Among 11 crystals that contain caesium, one with a minimum direct gap of 1.369 eV, within 0.200 eV, is sought. Calculations with rev-vdW-DF2 in CP2K 2026.2 are run one candidate at a time. Relaxation of the structures was done earlier, with r2SCAN.

The candidates and their known mean atomic masses are listed below.

| candidate | structure | mean atomic mass (u) |
|---|---|---|
| CsLiSn4Cl10 | I422 | 60.57 |
| Cs3RbLi2In2Cl12 | R3m | 57.66 |
| Cs3RbLi2In2I12 | R3m | 112.53 |
| Cs2SiF6 | Fm-3m | 45.32 |
| CsYHgSe3 | Cmcm | 109.89 |
| Cs2PdPt2Se4 | Fmmm | 119.81 |
| CsLuBr2Cl2 | R3m | 89.76 |
| CsTaS3 | P6_3mc | 82.01 |
| Cs3RbLi2In2F12 | R3m | 47.78 |
| Cs3RbLi2In2Br12 | R3m | 84.33 |
| Cs2YAgF6 | Fm-3m | 57.66 |

For crystals that contain caesium, earlier results link the mean atomic mass and the minimum direct gap. A higher mean atomic mass mostly means a smaller minimum direct gap. The choice of candidates follows this rule.

Cs3RbLi2In2I12 is the first candidate. It gives 1.024 eV.

This is under the target. Next is CsYHgSe3, with a lower mean atomic mass of 109.89 u. The result is 1.433 eV.

The value fits the target within the tolerance. The search ends after two runs.